# Finding a crystal with a given Young's modulus among crystals that contain thorium

We had 10 crystals that contain thorium and wanted one with a Young's modulus of 93.0 GPa, give or take 3.0 GPa. Each candidate took its own PET-OMat-S calculation in UPET 0.3.1, one after the other. The table below gave the mean nearest-neighbour distance for every candidate, taken from earlier calculations.

\begin{tabular}{lr}
\hline
candidate & mean nearest-neighbour distance (Å) \\
\hline
ThFe2Si2 (I4/mmm) & 2.46 \\
ThGa (Cmcm) & 2.89 \\
ThOs2 (cubic Laves) & 2.89 \\
Th2Cu (I4/mcm) & 3.02 \\
ThBi (CsCl type) & 3.42 \\
ThPt2Ge2 (P4/nmm) & 2.66 \\
ThErAu2 (Pmma) & 3.03 \\
ThCoSn (P-62m) & 2.85 \\
ThIn4C4 (I4/m) & 2.30 \\
ThAsTe (P4/nmm) & 3.12 \\
\hline
\end{tabular}

Earlier work on crystals that contain thorium had shown that a larger mean nearest-neighbour distance mostly meant a lower Young's modulus, so we chose accordingly.

The search began with Th2Cu, at 48.6 GPa. That was too low, so the next crystal had a smaller mean nearest-neighbour distance. It was ThCoSn, with 2.85 Å, and it gave 126.2 GPa. Since the result was above the target, we moved to a larger mean nearest-neighbour distance and took ThGa (2.89 Å), which gave 92.4 GPa. So this crystal was the one, and the search ended.